Calculations with CHGNet 0.3.0 in the chgnet package, done for one candidate at a time, are used to find which of 15 crystals of three elements has a volume per atom of 20.93 Å³, within 0.50 Å³. Already available for all candidates is the mean atomic mass, listed here.

| candidate | structure | mean atomic mass (u) |
|---|---|---|
| Mg3CdF8 | Pm-3m | 28 |
| SrCuO2 | Cmcm | 46 |
| NaMoF6 | Fm-3m | 29 |
| BaNi2As2 | C2/m | 81 |
| Si3GeO8 | C2/m | 24 |
| LuInAu2 | Heusler | 171 |
| SnSiO4 | I4_1/amd | 35 |
| GaInP2 | R-3m | 62 |
| Na2Be2O3 | P2_1/c | 16 |
| ScIn3N4 | R3m | 56 |
| K2IBr | P4/mmm | 71 |
| Ti2MnFe | P4/mmm | 52 |
| ScPtSb | half-Heusler | 121 |
| Zn5NiO6 | P3m1 | 40 |
| ZrSi3O8 | Pm | 25 |

Guiding the choice is a trend seen in earlier results for crystals of three elements: a higher mean atomic mass mostly goes with a larger volume per atom. A first calculation, for Mg3CdF8, yields a volume per atom of 11.40 Å³. Too low. Moving to a higher mean atomic mass, the next choice is BaNi2As2 (81 u), which yields 20.49 Å³. With this crystal found, the search is complete after two runs.